Using MACE-MPA-0 in MACE, I calculate the elastic constant C11 of 12 crystals that contain scandium one at a time until one reaches 354 GPa within 10 GPa. The mean nearest-neighbour distance of each candidate is known from earlier calculations and is listed below.

| candidate | structure | mean nearest-neighbour distance (Å) |
|---|---|---|
| Sc4AlGaAs6 | P3m1 | 2.583 |
| ScInAg2O4 | P-3m1 | 2.134 |
| Sc2AsO | R-3m | 2.451 |
| Mg2ScAl3O8 | R-3m | 1.959 |
| ScFeBi2O6 | R-3 | 2.148 |
| YScAs2 | P4/mmm | 2.839 |
| Sc5Ga2N7 | R-3m | 2.208 |
| Y2ScN3 | P-3m1 | 2.379 |
| YSc2InN4 | P4mm | 2.249 |
| ScZnTl | P6_3/mmc | 2.833 |
| ScAgPBr | R3m | 2.618 |
| ScSn3As4 | Pm-3m | 2.858 |

Earlier results for crystals that contain scandium show that those with a larger mean nearest-neighbour distance mostly have a smaller value of elastic constant C11. I use this to choose the next candidate.

My first run is for YScAs2, and the result is 144 GPa.

Below the target. A crystal with a smaller mean nearest-neighbour distance comes next, YSc2InN4 with 2.249 Å, giving 358 GPa.

This is the crystal I was looking for, so the search ends here.